Identifying a crystal with a prescribed Debye temperature among crystals of space group Im-3m

This section searches 9 crystals of space group Im-3m for one whose Debye temperature equals 435.5 K, allowing a deviation of 7.0 K. Each candidate is calculated separately in MACE 0.3.16 with MACE-MPA-0. The following table lists the volume per atom of the candidates, taken from earlier calculations.

```
candidate  volume per atom (Å³)
Mn3FeRu12                 13.47
MoTe3O12                  13.95
TaW7                      16.27
Nb3W5                     16.77
Ta4Co7Ge6                 13.46
Ca3Cu8                    17.32
V7Pt                      13.57
Ga4Co                     16.88
TaNb3Rh12                 14.93
```

Among crystals of space group Im-3m, a larger volume per atom has generally been found to accompany a lower Debye temperature in earlier results. The selection of candidates is guided accordingly.

The first candidate is MoTe3O12, with a Debye temperature of 605.9 K. This value is too high, so a crystal with a larger volume per atom is considered next: Ca3Cu8, whose volume per atom is 17.32 Å³. It gives 304.5 K. A straight line through the last two results places the target at a volume per atom of about 15.86 Å³. Of the remaining candidates, TaW7 comes nearest, with 16.27 Å³, and it gives 363.9 K. Linear estimation from the two latest results indicates a volume per atom of about 15.00 Å³. Of those remaining, TaNb3Rh12 (14.93 Å³) is the nearest, and it gives 465.6 K. Judging from the results and the rule that guided the search, the wanted crystal should have a volume per atom between 14.93 Å³ and 16.27 Å³. Since no untried candidate falls in this range, the search stops at this point. In all, four runs were made. The closest was TaNb3Rh12, at 465.6 K, compared with a target of 435.5 K.